For NaAuC2N2 (R-3), the question is which biaxial strain in the (0001) plane brings the band gap to 1.10 eV within 0.01 eV. Calculations with PBEsol in VASP 6.6.1 were used to find out. The calculations were limited to the settings -1, -0.5, 0, +0.5 and +1 %. Any answer therefore refers to one of these values rather than to a point in between.

Starting at 0 % gives a value of 1.22 eV. Since this is too high and a single run gives no direction, a second run followed at +1 %, giving 1.34 eV.

A linear estimate from the last two runs puts the target at roughly -1.00 %, so the next run was at -1 %, the closest setting available. It gives 1.10 eV. This is within the tolerance, so the search ended here.